Using UPET with PET-OMAD-S, we calculate the maximum zone-centre phonon frequency without LO shift of 15 crystals that contain gallium one at a time, until one reaches 705.19 cm⁻¹ within 20.00 cm⁻¹.

The table below lists the mean atomic mass of each candidate, which is already known.

```
candidate    structure  mean atomic mass (u)
YAl2GaN4          C2/m                  33.6
Al2GaAs2N5         R3m                  34.4
GaIn2Te2Se        P3m1                 105.6
Al2GaN3         I4/mmm                  27.6
MgGa2GeN4          I-4                  36.6
Al3Ga3AsN5          Cm                  36.3
AlGaIn4P6         P3m1                  61.8
GaIn2BAs4          I-4                  76.2
Sc2Al3Ga3N8         Pm                  30.8
MgGa2As2          Cmmm                  62.7
ScGaAg2        Heusler                  82.6
GaIn2As3         I-4m2                  87.4
ScHfGa2Mo2        Amm2                  92.5
AlGa3P4           P3m1                  45.0
AlGaAg2Se4         I-4                  78.5
```

For crystals that contain gallium, earlier results mostly pair a higher mean atomic mass with a lower maximum zone-centre phonon frequency without LO shift. Candidates are picked with this in mind. The first candidate is MgGa2As2, with a maximum zone-centre phonon frequency without LO shift of 225.84 cm⁻¹. Too low. Moving to a lower mean atomic mass, we try Al2GaN3 (27.6 u) and get 716.26 cm⁻¹. Here the search ends, since this is the crystal that was looked for.